# Finding the strain along [010] under uniaxial stress that gives WMoN2 (Pmm2) a target mean nearest-neighbour distance

The task is to find the strain along [010] under uniaxial stress at which WMoN2 (Pmm2) has a mean nearest-neighbour distance of 2.1695 Å, to within 0.0006 Å. The mean nearest-neighbour distance is calculated with PBEsol in VASP. Keep in mind that the crystal can be computed at -0.75, 0, +0.75 and +1.5 % only.

At 0 %, the first calculation gives 2.1612 Å.

The value so far is too low. Since stretching a crystal usually moves its atoms apart, the next setting to try is +1.5 %, which gives 2.1698 Å. No more runs are needed, since this result is within the tolerance of the target.